Target uniaxial stress for Ga2Tl2Te3Se (Fmm2): a search over strain along [100] under uniaxial stress

At which strain along [100] under uniaxial stress does the uniaxial stress of Ga2Tl2Te3Se (Fmm2) come to 0.477 GPa, within 0.100 GPa? Calculations with PBEsol, run in GPAW, are used to settle this. Calculations are limited to a fixed set of settings, namely -1.5, -0.75, +0.75 and +1.5 %.

The search begins at +1.5 %, where the calculation gives 0.950 GPa. It is known that more stretching needs more tensile stress. With the value so far too high, the workflow continues on the side this indicates and calculates +0.75 %, which yields 0.478 GPa. The result is within the tolerance, so the workflow accepts it and stops the search.